# Finding the strain along a shortest lattice vector under uniaxial stress that gives CdSnSe2 (single layer) a wanted minimum direct gap

We want the minimum direct gap of CdSnSe2 (single layer) to come to 1.70 eV, within 0.01 eV, by changing the strain along a shortest lattice vector under uniaxial stress. Calculations with WC in FLEUR show when it does. The structures themselves were relaxed with r2SCAN, not with the method used for the values. Only the settings 0, +0.75, +1.5 and +3 % are available for runs.

We start at +1.5 % and get 1.60 eV. Too low. To learn which way to move, we run a second time at +3 % and get 1.51 eV. A straight line through the last two runs reaches the target at about -0.17 %. The nearest available setting is 0 %, which gives 1.71 eV. This meets the target within the tolerance, and the search ends.